Question: which of 8 crystals of space group Cmc2_1 has a minimum direct gap of 1.625 eV, within 0.200 eV? The minimum direct gap is calculated with LDA in SIESTA, one candidate at a time. Relaxation of the structures was done earlier, with r2SCAN.

The table lists the mean atomic mass of all candidates, known beforehand.

| candidate | mean atomic mass (u) |
|---|---|
| Ba2YInSe5 | 97.0 |
| LiGe2N3 | 32.4 |
| Li2GeO3 | 22.4 |
| Li2SiO3 | 15.0 |
| B2O3 | 13.9 |
| Li2SnO3 | 30.1 |
| Ge2N2O | 37.9 |
| AlB2N3 | 15.1 |

For crystals of space group Cmc2_1, earlier results indicate that the minimum direct gap is mostly smaller where the mean atomic mass is higher. The search uses this to decide which candidate to try. Starting with AlB2N3 gives a minimum direct gap of 4.645 eV. This is too high. The next candidate is Ge2N2O, whose mean atomic mass is higher, at 37.9 u. It gives 2.922 eV. Above the target. A higher mean atomic mass is needed, so Ba2YInSe5 comes next, with 97.0 u. Its result is 1.071 eV. No match found. Going by the results so far and the search rule, the wanted crystal should have a mean atomic mass from 37.9 u to 97.0 u. No untried candidate has a mean atomic mass in this range. The closest result was 1.071 eV, for Ba2YInSe5.